The task was to determine at which share of Sb replaced by Bi Cs5Sr2Sb3 (I4/mmm) has a lattice parameter c of 28.405 Å to within 0.030 Å. I answered it with PBE runs in VASP. Calculations can be carried out at 0, 33.3, 66.7 and 100 % and at no other setting.

I started at 33.3 % and obtained 28.124 Å. The value is below the target. To find the direction, I tried 66.7 %, which gave 28.421 Å. At 66.7 % I obtained 28.421 Å, which meets the target. In total I needed two runs.